Calculations in VASP 6.6.1 with PBEsol are used here. They should find the biaxial strain in the (0001) plane at which Zn8Se3S5 (P3m1) reaches a mean nearest-neighbour distance of 2.3575 Å, within 0.0009 Å. We may pick from 0, +1, +2 and +3 %. No other setting can be run.

We start at 0 %. The result is 2.3451 Å. Our value is too low. Because stretching a crystal usually moves its atoms apart, the search moves toward +1 %. That run gives 2.3515 Å. By a straight line through the last two points, the target lies at about +1.9 %. The run at +2 %, the nearest setting, gives 2.3576 Å. The result matches 2.3575 Å within the tolerance. We stop here.